# Looking through crystals that contain niobium for a target value of effective hole mass

Goal: among 12 crystals that contain niobium, find one with an effective hole mass of 2.81 mₑ (tolerance 0.08 mₑ). Each candidate is calculated separately in VASP at the PBE level.

The table below gives the band gap of the candidates as found in earlier calculations.

| candidate | structure | band gap (eV) |
|---|---|---|
| NbAlPb2O6 | Pmm2 | 1.83 |
| ScNbO4 | Pc | 2.59 |
| Li4Ta3NbO12 | R3 | 3.56 |
| Cs4NbBiBr12 | R-3m | 0.48 |
| TaNbAg2O6 | C2 | 1.52 |
| SrLi2TaNbO7 | P4/mmm | 1.61 |
| LiNbS3 | R3c | 0.84 |
| NaNbBi2O6 | P4mm | 1.46 |
| NbAu3Se4 | P-43m | 0.41 |
| Ta3NbO10 | Pmm2 | 1.79 |
| BaNbSbO6 | P312 | 2.41 |
| KNbS3 | R3m | 0.49 |

Guide for the choice: in earlier results for crystals that contain niobium, band gap and effective hole mass mostly rise together. Beginning with NbAlPb2O6 gives 0.53 mₑ. To bring the value up, Li4Ta3NbO12 is chosen (band gap 3.56 eV, larger). Result: 2.77 mₑ. This is the crystal that was looked for, so the search stops here.